Using LDA in the unnamed code, we search for the share of Ge replaced by Ga that brings the lattice parameter c of CoNiPd2Ge4 (Pm) to 6.0138 Å, accepting any result within 0.0060 Å. The calculations can be done at 0, 6.25, 12.5 and 25 % and at no other settings.

The first run, at 25 %, gives 6.1020 Å. The first run already used the setting at the end of the range, and its value came out too high. Only settings on one side remain, so the next run used 12.5 %, which gave 6.0573 Å. The last two runs define a straight line that crosses the target at about 0.3 %. At 0 %, the closest setting we can use, the result is 5.9981 Å. A linear estimate from the two most recent runs gives about 3.3 %. The nearest available setting is 6.25 %, which yields 6.0270 Å. Settings 0 % and 6.25 % sit next to each other and their results enclose the target of 6.0138 Å. Neither is close enough to count. The nearer one is 6.25 %, which gave 6.0270 Å. Drawing a straight line between the two results, the target would be met at roughly 3.4 %.

The table below lists all runs described above, in the order in which they were made.

```
share replaced (%)   c (Å)
25                  6.1020
12.5                6.0573
0                   5.9981
6.25                6.0270
```